We ask at which pressure the change in volume per atom of Mg4HfSiO8 (C2/m) reaches -6.93 %, within 0.30 %, and answer this with calculations using PBE in VASP. We restrict the runs to 4, 8, 12 and 16 GPa, and no intermediate settings are computed.

The search starts at 16 GPa, where the result is -8.67 %. With the first run at the edge of the range and its value too low, every remaining candidate lies on one side. The search turns to 12 GPa and obtains -6.85 %.

The value now falls within the tolerance, which ends the search after two runs. An interpolation between the runs locates exactly -6.93 % near 12.18 GPa.